For ZnS (zinc blende), the strain along [111] under uniaxial stress is sought at which the maximum zone-centre phonon frequency without LO shift comes to 283.99 cm⁻¹ (within 0.50 cm⁻¹). The runs use PBEsol in Quantum ESPRESSO 7.5. Runs are possible only at the following settings: -2, -1, 0, +1 and +2 %.

At -2 % the first run gives 286.99 cm⁻¹. With the first run at the edge of the range already too high, the remaining candidates all lie on one side. The next is -1 %, with 284.29 cm⁻¹. This lies within the tolerance of the target, so no further run is needed. Total: two runs.